## Density of states near the Fermi level of BaScInSi2 (Cmmm) as a function of biaxial strain in the (001) plane

At which biaxial strain in the (001) plane does the density of states near the Fermi level of BaScInSi2 (Cmmm) reach 0.528 states/eV per atom, within 0.004 states/eV per atom? Calculations with PBE in GPAW 26.7.0 answer this. The available settings are -2.4, -1.2, 0, +1.2 and +2.4 %, and no others.

Start at 0 %. The result is 0.502 states/eV per atom. This is too low. One run does not show which way to go. So a second run is made at −2.4 %. It gives 0.564 states/eV per atom. A linear estimate from the last two runs gives about −1.0 %. The closest setting we can use is −1.2 %. The result is 0.529 states/eV per atom. This is within the tolerance. The search ends.